Aim of this experiment: find the biaxial strain in the (010) plane that brings the band gap of Nb2O5 (Pmmn) to 1.99 eV (tolerance 0.01 eV). Method: PBE, as implemented in SIESTA 5.4.2. Before these calculations, all structures were relaxed with PBEsol. No settings other than -3, -2, -1 and 0 % can be used for a run.

We start at 0 % and obtain 2.06 eV. Because the opening run was made at an extreme setting and already gave a value that is too high, the search can only move in one direction. We continue with -1 %, which yields 1.99 eV. With this, the target of 1.99 eV is met within the tolerance, and the search stops.